Among 12 crystals that contain manganese, one with a maximum instantaneous d-shell moment of 4.8 μB, within 0.1 μB, was sought. Each candidate was calculated in turn with PBEsol+DMFT in w2dynamics. All crystal structures came from an earlier relaxation with PBEsol. DMFT describes the paramagnet at 600 K. Earlier calculations had already given the maximum lasting d-shell moment for every candidate, as shown in the following table.

```
candidate  structure  max. lasting moment of a d shell (μB)
Mn2FeC6N6      P-31m                                   4.73
Mn3Pt       P6_3/mmc                                   0.25
Mn5CoSn6        Immm                                   2.38
MnFe       CsCl type                                   1.96
Mn3Fe3Ge2       Pmmm                                   2.59
CaMnAsF       P4/nmm                                   4.35
MnFe2Si      Heusler                                   2.67
Mn5Al2          R-3m                                   2.02
MnSn2         P4/mmm                                   2.74
MnAu4           C2/m                                   3.88
Mn5B2           C2/c                                   0.86
MnGaNi2       I4/mmm                                   3.35
```

For crystals that contain manganese, earlier results indicated that the maximum instantaneous d-shell moment is mostly larger where the maximum lasting d-shell moment is larger. This was used to pick candidates.

1. The first candidate was MnGaNi2, with a maximum instantaneous d-shell moment of 3.5 μB.
2. This was too low, so a crystal with a larger maximum lasting d-shell moment came next: CaMnAsF, with a maximum lasting d-shell moment of 4.35 μB. It gave 4.4 μB.
3. To raise the value, a larger maximum lasting d-shell moment was needed. Mn2FeC6N6, with a maximum lasting d-shell moment of 4.73 μB, came next and gave 4.8 μB.

With this, the crystal matching 4.8 μB had been found, after three runs.